Question: which of 14 crystals with the half-Heusler structure has a shear modulus of 52.4 GPa, within 3.0 GPa? The shear modulus is calculated one candidate at a time with PET-OMat-S in UPET. The table lists the mean nearest-neighbour distance of each candidate, taken from earlier calculations.

| candidate | mean nearest-neighbour distance (Å) |
|---|---|
| TaNiSi | 2.450 |
| ScPtSb | 2.767 |
| LiAgSe | 2.716 |
| NaLiSe | 2.810 |
| VNiSi | 2.368 |
| CoPtSi | 2.387 |
| MgAgSn | 2.839 |
| NiPtSi | 2.430 |
| TiCoAs | 2.428 |
| NbFeP | 2.414 |
| CeCuBi | 2.934 |
| TbNiSb | 2.757 |
| VFeSb | 2.506 |
| YNiBi | 2.809 |

Among crystals with the half-Heusler structure, a larger mean nearest-neighbour distance has mostly gone with a lower shear modulus in earlier results. The search uses this to pick candidates. TbNiSb is calculated first and gives 60.3 GPa. Too high. YNiBi, whose mean nearest-neighbour distance is 2.809 Å, is larger in mean nearest-neighbour distance and gives 51.5 GPa. The result is close enough to 52.4 GPa, and the search ends with this crystal.